# Identifying a crystal with a target mean nearest-neighbour distance among crystals that contain vanadium

Which of 10 crystals that contain vanadium has a mean nearest-neighbour distance of 2.56 Å, within 0.04 Å? We calculated the mean nearest-neighbour distance with r2SCAN in the unnamed plane-wave code, one candidate at a time. For all candidates, the mean atomic mass is known in advance, as listed below.

| candidate | mean atomic mass (u) |
|---|---|
| V6GeSn (Pm-3) | 62.1 |
| VW2 (I4/mmm) | 139.5 |
| Nb2VN3 (P-6m2) | 46.5 |
| ZrTaV4 (F-43m) | 79.3 |
| MgV2O6 (C2/m) | 24.7 |
| HfVSiC (P4/mmm) | 67.4 |
| TaVGe (I4/mmm) | 101.5 |
| NbV2B2C (P-3m1) | 38.1 |
| Lu2VAsO8 (I-4m2) | 50.3 |
| V2C (CdI2 type) | 38.0 |

Earlier results establish a tendency within crystals that contain vanadium: those with a higher mean atomic mass mostly have a larger mean nearest-neighbour distance. The candidates were chosen with this in mind. The search started with VW2, whose mean nearest-neighbour distance comes out as 2.68 Å. The value lies above the target. The next candidate, TaVGe, has a lower mean atomic mass of 101.5 u and gives 2.56 Å. This crystal thus satisfies the target of 2.56 Å within the tolerance and is the one sought.